Ba2ZrTiO6 (P4/mmm): volume per atom against biaxial strain in the (001) plane

This run series determines the biaxial strain in the (001) plane at which the volume per atom of Ba2ZrTiO6 (P4/mmm) reaches 13.743 Å³, within 0.040 Å³. Each run is a PBE calculation in VASP. Runs are possible only at the following settings: -2, -1, 0, +1 and +2 %.

The starting setting is 0 %. The calculated value there is 14.140 Å³. The value so far is too high. Since stretching a crystal usually gives it more volume, the next setting is taken from the side this points to. That setting is -1 %. It gives 13.950 Å³.

The linear estimate through the two latest points is -2.1 %. Rounded to an available setting, this is -2 %. The calculation there gives 13.764 Å³. The target of 13.743 Å³ is reached within the tolerance. The search stops after three runs.